The question was at which biaxial strain in the (0001) plane the strain normal to the plane of In2AsP (R3m) reaches −1.081 %, within 0.100 %. I answered it with PET-OMat-S calculations in UPET. The setup allows runs at -3, -1.5, +1.5 and +3 %, but not at any other setting.

I started at −1.5 %, which gave 0.800 %.

With the current value too high, and given that a crystal that is stretched in a plane usually gets thinner across it, the sensible next step was +1.5 %. It produced −0.781 %.

Still short of the target after a step the right way, I tried +3 %, which gave −1.489 %.

Neither of the adjacent settings +1.5 % and +3 % gets within the tolerance, although −1.081 % lies between what they give. The best of them is +1.5 %, with −0.781 %. By linear interpolation the target would be reached at about +2.1 %, which is not one of the available settings.